The question was which of 12 crystals of three elements had a band gap of 3.873 eV, within 0.200 eV. The band gap was calculated with HSE06@PBE in GPAW 26.7.0, one candidate at a time. The calculations started from structures that had already been relaxed with PBEsol.

For every candidate, the mean atomic mass had been known beforehand. The values are given below.

```
candidate  structure  mean atomic mass (u)
BPO4              P1                 17.63
Al5InAs6          Cm                 58.27
RbAuCl4       P2_1/c                 70.71
RbBr2Cl       P4/mmm                 70.18
Zn5Se2S3          C2                 58.10
K2SnCl6        Fm-3m                 45.51
CsPbI3        I4/mcm                144.16
Al4Sb3P        I-42m                 63.02
Si5GeN8           Pm                 23.22
Ga3InAs4       P-43m                 77.96
GaAl3N4           Cm                 25.84
HfCdO3           R3c                 67.78
```

Among crystals of three elements, a higher mean atomic mass had mostly gone with a smaller band gap in earlier results. The choice of candidates followed this trend. The first crystal calculated was BPO4. Its band gap came out at 7.658 eV. Since the result was too high, the search moved to Ga3InAs4, a crystal with a higher mean atomic mass of 77.96 u. Its value was 0.886 eV. A linear estimate from the last two results placed the target near a mean atomic mass of 51.35 u. The closest remaining candidate was K2SnCl6, with 45.51 u, which gave 3.733 eV. This crystal matched the target, and the search was complete after three runs.